## Tuning the volume per atom of FeAs2 (Pnnm) by strain along [100] under uniaxial stress

The volume per atom of FeAs2 (Pnnm) is to be brought to 14.797 Å³, within 0.020 Å³, by choosing the strain along [100] under uniaxial stress. The calculations use VASP 6.6.1 with PBEsol. Calculations can be done at -3, -1.5, 0, +1.5 and +3 % and at no other setting.

The search begins at 0 %, with a result of 14.703 Å³.

It is known that stretching a crystal usually gives it more volume. With the current value too low, the search continues at +3 %, which yields 14.924 Å³.

A linear estimate from the last two runs puts the target at about +1.3 %. The nearest available setting, +1.5 %, gives 14.810 Å³.

This is within the tolerance, and the search ends.

For reference, the runs are listed below in the sequence in which they were performed.

```json
[
  {"strain (%)": 0, "volume per atom (Å³)": 14.703},
  {"strain (%)": 3, "volume per atom (Å³)": 14.924},
  {"strain (%)": 1.5, "volume per atom (Å³)": 14.810}
]
```